Which biaxial strain in the (001) plane gives Ba2CoMoO6 (Fm-3m) the strain normal to the plane we want

You want to know what biaxial strain in the (001) plane brings the strain normal to the plane of Ba2CoMoO6 (Fm-3m) to 2.140 %, give or take 0.300 %. I find out with SevenNet-l3i5 in SevenNet. Keep in mind that the setup allows -2, -1, +1 and +2 % and nothing else.

Starting at +2 %, I get a value of −2.521 %.

So far the value comes out too low. I choose −1 % next because a crystal that is stretched in a plane usually gets thinner across it, and it gives 2.315 %. It falls within the tolerance, which ends the search after two runs.